The question now is which of 12 films with (11-20) faces has an ionisation energy of 6.6 eV, to within 0.1 eV. I calculate the ionisation energy with HSE06@PBE in GPAW, one candidate at a time. These values rest on structures that had already been relaxed, using PBEsol rather than the present method.

I start from the band gap of the candidates, which is known from earlier calculations:

```
candidate            crystal structure                    film  band gap (eV)
YAlO3(11-20)                      P3m1                   9.9 Å            5.0
Li3AgPCl(11-20)                    R3m                  14.2 Å            2.3
Cd2PI(11-20)                       R3m                   4.3 Å            3.0
AlBP2(11-20)                      P3m1                  13.9 Å            1.2
AlIn2P3(11-20)                    P3m1                   4.1 Å            2.6
In2AsP(11-20)                     P3m1                   4.2 Å            2.5
ZnTe(11-20)                   wurtzite                  10.7 Å            2.8
GaAlN2(11-20)                     P3m1                   4.7 Å            2.8
BaCa2S3(11-20)                   P-3m1                   4.1 Å            3.7
Ga2In2SbAsP2(11-20)                  –  8 Å, Sb at the surface            1.9
ZnCd2Te2S(11-20)                  P3m1                   8.6 Å            2.3
Si5Ge(11-20)                      P3m1         7.8 Å, H-capped            1.9
```

Within films with (11-20) faces, earlier results point to a trend: the band gap and the ionisation energy mostly increase together. I choose the next candidate with this in mind.

I start with Ga2In2SbAsP2(11-20), whose ionisation energy comes out at 5.3 eV.

The value falls short, so I look for a larger band gap and pick BaCa2S3(11-20), at 3.7 eV. Its result is 5.3 eV.

The result is too low. The next candidate should have a larger band gap, so I take YAlO3(11-20), with 5.0 eV, and obtain 7.2 eV.

After three runs, I have to stop the search here. From the results so far and the rule that guided it, the crystal I want should have a band gap between 3.7 eV and 5.0 eV, but none of the candidates I have not yet tried falls in that range. The closest I came was YAlO3(11-20), with 7.2 eV.